We searched for the biaxial strain in the (001) plane at which NbWO4 (Cmmm) had a mean nearest-neighbour distance of 2.0402 Å, allowing a deviation of 0.0020 Å. All runs used PBE in CP2K. We restricted ourselves to 0, +1.2, +2.4 and +3.6 %, because no calculations could be carried out at any other setting.

At 0 %, the first calculation gave 1.9963 Å. At this point the value was too low. We knew that stretching a crystal usually moves its atoms apart, so we chose +1.2 % as the next setting, on the side that this pointed to. It gave 2.0099 Å. From the last two points, a straight line gave about +3.9 % for the target. The nearest available setting was +3.6 %. It gave 2.0393 Å. This met the target of 2.0402 Å within the tolerance, so we stopped.